Which share of Ga replaced by Al brings the mean nearest-neighbour distance of Ga6PN5 (Cm) to 1.937 Å, within 0.003 Å? SevenNet-l3i5 calculations in SevenNet 0.13.0 give the answer. The only available settings are 0, 33.3, 50, 83.3 and 100 %.

The first run, at 50 %, gives 1.955 Å. This is above the target. With a single run the direction is unclear, so 83.3 % is tried next: 1.945 Å. The step helped but was too small, so 100 % is tried next and gives 1.938 Å. This is within tolerance of the target, so the search ends.

For reference, here are all runs described above, in the order they were made:

| share replaced (%) | mean nearest-neighbour distance (Å) |
|---|---|
| 50 | 1.955 |
| 83.3 | 1.945 |
| 100 | 1.938 |